**Adjustment of biaxial strain in the (100) plane to reach the required volume per atom of Zn2CdTe3 (C222_1)**

Objective: find the biaxial strain in the (100) plane at which the volume per atom of Zn2CdTe3 (C222_1) reaches 29.683 Å³, within 0.030 Å³. Method: bond-order calculations in LAMMPS. Only the settings 0, +0.75, +1.5 and +2.25 % can be run.

At 0 %, the first result is 29.479 Å³.

The current value is too low. Since stretching a crystal usually gives it more volume, the next run uses +1.5 %. It gives 29.850 Å³.

From a straight line through the two latest results, the target falls at roughly +0.82 %. The closest available setting is +0.75 %. It yields 29.668 Å³.

The target of 29.683 Å³ is met within tolerance, and the search stops here.